Using GPAW 26.7.0 at the PBE level, we search for the biaxial strain in the (001) plane at which the mean nearest-neighbour distance of SiGe2C (P-4m2) equals 2.1444 Å within 0.0030 Å. In the present work, only the settings -3, -1.5, 0, +1.5 and +3 % were accessible to calculation.

We begin at 0 %, which gives 2.1703 Å. The value obtained so far is too high. Since stretching a crystal usually moves its atoms apart, the next run used -3 %, which gave 2.1380 Å. As the target falls between the values at -3 % and 0 %, the next calculation is performed at -1.5 %, returning 2.1540 Å. The search concludes without a suitable setting. Between the neighbouring settings -3 % and -1.5 % the result passes through the target of 2.1444 Å, yet neither value is within the tolerance. Of the two, -3 % comes closest, with 2.1380 Å, and a linear estimate places the target at roughly -2.4 %.